# The maximum zone-centre phonon frequency without LO shift of GaP (zinc blende) as a function of biaxial strain in the (001) plane, with a search for a target value

For GaP (zinc blende), I want the biaxial strain in the (001) plane that puts the maximum zone-centre phonon frequency without LO shift at 361.26 cm⁻¹, within 0.60 cm⁻¹. The runs use PBEsol in VASP 6.6.1. I could only run the calculations at -0.8, 0, +0.8 and +1.6 %.

The run at 0 % comes first and gives 356.94 cm⁻¹.
The result lies below the target, but the direction is not yet clear from one run, so I try -0.8 %. That gives 361.26 cm⁻¹.
That is close enough to the target of 361.26 cm⁻¹, and the search ends here.